**Thickness of a film with (111) faces required for a target mean nearest-neighbour distance in Ni (fcc)**

We want to find the thickness of a film with (111) faces that brings the mean nearest-neighbour distance of Ni (fcc) to 2.4621 Å, within 0.0010 Å. The mean nearest-neighbour distance is calculated with CHGNet 0.3.0, using the chgnet package. Only the settings 4, 8, 12 and 16 Å can be used for the calculations.

Starting at 4 Å, the calculation gives 2.4400 Å. The starting setting sat at the edge of what is available, and the value it produced is too low. That leaves only settings on one side. Running 8 Å next gives 2.4627 Å. With this result inside the tolerance, the search for 2.4621 Å is complete after two runs.